Required pressure for a given density of Sr2ZnWO6 (Fm-3m)

I need the pressure at which Sr2ZnWO6 (Fm-3m) has a density of 6.906 g/cm³, with a tolerance of 0.020 g/cm³. To find it I ran rev-vdW-DF2 calculations in CP2K at several settings. Runs are available only at 0, 2, 4 and 8 GPa.

My first setting was 2 GPa, which gives 6.874 g/cm³.

Status: the value is too low. From physics, pressure raises the density. I therefore ran 4 GPa next, which returned 6.962 g/cm³. I have to report that none of the settings fits. 2 GPa and 4 GPa are neighbours and bracket 6.906 g/cm³, but both are outside tolerance. Of the two, 2 GPa is closer at 6.874 g/cm³. A linear estimate between them gives about 2.7 GPa.